This section seeks, among 11 phosphorus-doped crystals, a crystal whose change in volume per atom equals 3.236 % to within 0.100 %, with each candidate calculated in turn using PBEsol as implemented in the unnamed plane-wave code.

The distance to the site's neighbours of each candidate, known from earlier calculations, is listed in the following table.

<table>
<tr><th>candidate</th><th>crystal structure</th><th>defect</th><th>mean distance to neighbours (Å)</th></tr>
<tr><td>AgBC4N4</td><td>P-43m</td><td>P-doped, cell of 40 atoms</td><td>1.5456</td></tr>
<tr><td>Sr2TiO4</td><td>I4/mmm</td><td>P-doped, cell of 35 atoms</td><td>2.3353</td></tr>
<tr><td>TiS</td><td>WC type</td><td>P-doped, cell of 54 atoms</td><td>2.4516</td></tr>
<tr><td>CaTa4O11</td><td>P6_322</td><td>P-doped, cell of 32 atoms</td><td>2.5125</td></tr>
<tr><td>ZnCd5S6</td><td>P3m1</td><td>P-doped, cell of 36 atoms</td><td>2.4319</td></tr>
<tr><td>ThHfSi2O8</td><td>I-4m2</td><td>P-doped, cell of 36 atoms</td><td>2.1130</td></tr>
<tr><td>La6Bi3SbAs2</td><td>C2/m</td><td>P-doped, cell of 36 atoms</td><td>3.1002</td></tr>
<tr><td>Nb4CN2</td><td>I-4m2</td><td>P-doped, cell of 35 atoms</td><td>2.3646</td></tr>
<tr><td>Nb4N3</td><td>I4/mmm</td><td>P-doped, cell of 35 atoms</td><td>2.3628</td></tr>
<tr><td>Nb2C</td><td>CdI2 type</td><td>P-doped, −1% biaxial strain in the (0001) plane, cell of 27 atoms</td><td>2.3070</td></tr>
<tr><td>V2Mn2O7</td><td>C2/m</td><td>P-doped, cell of 33 atoms</td><td>2.2753</td></tr>
</table>

Earlier results for phosphorus-doped crystals show that those with a larger distance to the site's neighbours mostly have a smaller change in volume per atom, and this trend guides the choice of candidates.

The search begins with P-doped TiS, whose change in volume per atom comes out as 0.225 %. This falls short of the target, and the search therefore turns to a crystal with a smaller distance to the site's neighbours, namely P-doped ThHfSi2O8 (2.1130 Å). Its result is 3.283 %. It follows that this is the crystal being looked for, found after two runs.